The target is a mean nearest-neighbour distance of 2.97 Å for Cs2AuBiBr6 (P4/mmm), with a tolerance of 0.01 Å. The setting varied is pressure, and each point is calculated with WC in SIESTA. The accessible settings are limited to 0, 1, 2, 3 and 4 GPa.

A first calculation at 3 GPa returns 2.91 Å. The search moves to 1 GPa, because the value is too low and pressure usually brings the atoms closer together. The result there is 2.97 Å. That matches the target of 2.97 Å within the tolerance, and the search stops here.